The task is to pick, from 8 crystals that contain nitrogen, a crystal whose band gap is 0.9 eV, give or take 0.1 eV. Each candidate is calculated in turn with r2SCAN-L, using VASP. Before these calculations, the crystal structures had been relaxed with r2SCAN+D3(BJ).

The table below lists the mean atomic mass of each candidate, which is already known:

```json
[
  {"candidate": "CuH12C4N20F2", "structure": "P4nc", "mean atomic mass (u)": 11.3},
  {"candidate": "H7C14N2F", "structure": "P-1", "mean atomic mass (u)": 9.3},
  {"candidate": "CuH12C4Br2N20", "structure": "P4nc", "mean atomic mass (u)": 14.5},
  {"candidate": "CuH12C4N20Cl2", "structure": "P4nc", "mean atomic mass (u)": 12.2},
  {"candidate": "H7C14N2Cl", "structure": "P-1", "mean atomic mass (u)": 9.9},
  {"candidate": "Te2H3C4NO", "structure": "P-1", "mean atomic mass (u)": 30.6},
  {"candidate": "H4CSN2", "structure": "Pnma", "mean atomic mass (u)": 9.5},
  {"candidate": "C4S3N5", "structure": "P-1", "mean atomic mass (u)": 17.9}
]
```

Earlier results for crystals that contain nitrogen show that those with a higher mean atomic mass mostly have a smaller band gap. We can use this to guide our choice among the candidates.

To begin, we calculate C4S3N5 and obtain a band gap of 0.0 eV. Since the value is too low, a crystal with a lower mean atomic mass is chosen next. This is CuH12C4N20Cl2, with 12.2 u, and it gives 1.1 eV. A linear estimate from the last two results suggests a mean atomic mass of about 13.2 u. Among the crystals still left, CuH12C4Br2N20 is nearest, at 14.5 u. Its result is 0.9 eV. Because this result is within the tolerance, this crystal is the one we were looking for.